At what strain along [0001] under uniaxial stress does the mean nearest-neighbour distance of SiC (P6_3mc) come to 1.8736 Å, within 0.0010 Å? To find out, we ran PET-MAD-S 1.6+D3(BJ) calculations in UPET 0.3.1 at several settings. The calculations can only be carried out at -3, -2, -1 and 0 %, so the answer has to come from among these settings.

Starting from 0 %, the result is 1.8792 Å. Our current value is too high. Physics points the way here: stretching a crystal usually moves its atoms apart. Following that, we moved to -2 % and obtained 1.8621 Å. The linear estimate from the last two runs is about -0.7 %. The closest setting we can use is -1 %, which yields 1.8733 Å. This lies within the tolerance of the target, so the search ends here, after three runs.